# LaLuY2O6 (Cm): adjusting the biaxial strain in the (100) plane to set the mean nearest-neighbour distance

The task is to find the biaxial strain in the (100) plane that gives LaLuY2O6 (Cm) a mean nearest-neighbour distance of 2.258 Å within 0.001 Å. Each run is a MACE-MPA-0 calculation in MACE. Only -0.75, 0, +0.75 and +1.5 % are available as settings for the runs.

I started at 0 %, which gives 2.250 Å.

So far the value is too low. The next setting follows from the fact that stretching a crystal usually moves its atoms apart, which points to +1.5 %. Its result is 2.258 Å. That is within the tolerance, so the search stops here.